Target: a strain normal to the plane of −0.355 % for B4PN3 (Cm), within 0.070 %. Calculations with PBEsol in Quantum ESPRESSO search over biaxial strain in the (001) plane. Runs can be made at -1.5, -0.75, +0.75 and +1.5 % and at no other settings.

At +1.5 %, the result is −0.705 %. The value so far is too low. Since a crystal that is stretched in a plane usually gets thinner across it, the next run uses −0.75 %, which gives 0.380 %.

A linear estimate from the last two runs puts the target near +0.77 %. The closest setting, +0.75 %, yields −0.362 %. That meets the target of −0.355 % within tolerance. The search stops here, after three runs.